# Dependence of the Fermi velocity of NbMoN2 (P-3m1) on biaxial strain in the (11-20) plane

The aim is to find the biaxial strain in the (11-20) plane at which the Fermi velocity of NbMoN2 (P-3m1) reaches 6.093 ×10⁵ m/s, within 0.030 ×10⁵ m/s. This is determined by calculations with PBEsol in Quantum ESPRESSO 7.5. Runs are restricted to the settings 0, +1, +2 and +3 %.

The first run, at +3 %, gives 5.552 ×10⁵ m/s. The value from the first run was too low, and that run already used an extreme setting. So the search can only go one way. +2 % comes next and gives 5.653 ×10⁵ m/s.

The change was in the right direction but insufficient. Continuing to +1 % gives 5.895 ×10⁵ m/s. A linear estimate from the last two runs places the target near +0.2 %. The closest available setting is 0 %, which gives 6.102 ×10⁵ m/s. As this is within the tolerance of the target value, no further runs were made. The search required four runs.

The runs described above are listed in the following table in the order in which they were carried out.

```
strain (%)  mean Fermi velocity (×10⁵ m/s)
3                                    5.552
2                                    5.653
1                                    5.895
0                                    6.102
```